To find the biaxial strain in the (001) plane at which the density of B2SbAs (P-4m2) comes to 5.750 g/cm³ within 0.009 g/cm³, we ran MACE-MPA-0+D3(BJ) calculations in MACE 0.3.16. Only the settings -2, -1, 0, +1 and +2 % were available for the runs.

We started at 0 %, which gave 5.798 g/cm³. Because stretching a crystal usually lowers its density and the last result was too high, the next setting followed directly: +1 %. Its run gave 5.751 g/cm³. With that, the target was met and the search was closed.